# Tuning TaGa (Cmmm) to a wanted transverse strain by varying the strain along [010] under uniaxial stress

We want the strain along [010] under uniaxial stress at which TaGa (Cmmm) has a transverse strain of 0.55 %, give or take 0.10 %. The runs below use PBE in VASP. For this one, runs can be done at -3, -1.5, +1.5 and +3 % and nowhere in between.

At −3 % the result is 1.12 %. The value so far is too high. Since a crystal that is stretched in one direction usually shrinks across it, the next setting to try is −1.5 %, and that gives 0.55 %. The result is within the tolerance around the target, which ends the search after two runs.